**Density among crystals of space group P6_3/mmc**

The task is to find, among 12 crystals of space group P6_3/mmc, one with a density of 15.233 g/cm³, within 0.400 g/cm³. Candidates are calculated one by one with r2SCAN in VASP.

Each candidate's mean atomic mass is already available. The table shows it:

| candidate | mean atomic mass (u) |
|---|---|
| BaPdSe3 | 96 |
| SrTiTe3 | 104 |
| ZnS | 49 |
| Na2SnPb | 93 |
| Hf3Pt | 183 |
| GeTe | 100 |
| Hf3Bi | 186 |
| Al3Au | 69 |
| LuGaO3 | 59 |
| PtB | 103 |
| Co | 59 |
| CdHg3 | 179 |

We rely on a trend seen in crystals of space group P6_3/mmc. There, the density is mostly higher when the mean atomic mass is higher. The trend applies only to crystals of space group P6_3/mmc.

The search begins with ZnS. The result is 4.082 g/cm³. This is too low. The next candidate should have a higher mean atomic mass. Hf3Pt, at 183 u, gives 15.507 g/cm³. Its result meets the target of 15.233 g/cm³. This crystal is the answer.